At which pressure does the mean nearest-neighbour distance of Be (hcp) come to 2.1782 Å, within 0.0030 Å? We find out with PBEsol in the unnamed code. We can run the calculation only at 0, 2.5, 5 and 10 GPa.

The first run, at 0 GPa, gives 2.2062 Å. Here pressure usually brings the atoms closer together. Our result is too high, so 2.5 GPa is the sensible next step. It yields 2.1925 Å. Fit a straight line to the last two points. It predicts the target at about 5.1 GPa. At 5 GPa, the nearest setting, we obtain 2.1795 Å. We are within the tolerance now, and the search stops after three runs.